# Reaching a target phonon-limited hole mobility at 300 K in the strained plane in AlGaSbAs (Pmm2) by adjusting the biaxial strain in the (001) plane

This section asks what biaxial strain in the (001) plane brings the phonon-limited hole mobility at 300 K in the strained plane of AlGaSbAs (Pmm2) to 986.4 cm²/(V s). A tolerance of 30.0 cm²/(V s) applies, and the calculations use r2SCAN in VASP 6.6.1. Mobilities combine HSE06 bands (VASP) with GGA electron–phonon couplings (Quantum ESPRESSO). The accessible settings are limited to -2.4, -1.6, -0.8 and 0 %.

A first run at 0 % gives 748.0 cm²/(V s). The opening run, at an outermost setting, returned a value below the target. All remaining candidates lie on one side of it. The search continues with -1.6 %, which gives 1169.5 cm²/(V s). Drawing a straight line through the two latest points places the target near -0.90 %. The run is made at -0.8 %, the nearest available setting, and gives 984.0 cm²/(V s). This lies within the tolerance of the target, and the search ends.